Using SevenNet with SevenNet-l3i5, I searched for the strain along [100] under uniaxial stress at which the mean nearest-neighbour distance of ZrO2 (P2_1/c) comes to 2.1146 Å, within 0.0004 Å. The runs are limited to the following settings: -1.2, 0, +1.2 and +2.4 %.

At 0 % the result is 2.1119 Å.

Stretching a crystal usually moves its atoms apart. Given that the value is too low, +2.4 % is the sensible next setting, and it gives 2.1187 Å.

The last two runs, joined by a straight line, hit the target at roughly +1.0 %. +1.2 % is the nearest setting I can use, and it gives 2.1149 Å.

Close enough to the target of 2.1146 Å. Done after three runs.